### Band gap screening across crystals of three elements

The task is to find which of 11 crystals of three elements has a band gap of 3.76 eV, within 0.30 eV. Single-candidate runs with GLLB-SC in GPAW are used. All structures had been relaxed with PBEsol before these calculations.

For all candidates the mean atomic mass is available in advance, as listed below.

```
candidate  structure  mean atomic mass (u)
Si3Ge2Sn        Imm2                    58
CdSnF6           R-3                    43
AlBiO4           I-4                    50
Ga3AlN4        I-42m                    37
MgZrO3          Cmcm                    33
B3AsP2          Pmm2                    28
Ga4Te3Se3         C2                    90
ZnSO4          F-43m                    27
MgZnF4        I4_1md                    28
AgGaS2         I-42d                    60
BaAg2O2     I4_1/amd                    77
```

Earlier results for crystals of three elements show that those with a higher mean atomic mass mostly have a smaller band gap. This guides the choice of candidates.

First, MgZrO3 is calculated, giving 6.52 eV.

Above target, so the next choice is AlBiO4, with a higher mean atomic mass of 50 u. It yields 3.83 eV.

This crystal satisfies the tolerance for the target value 3.76 eV, which ends the search after two runs.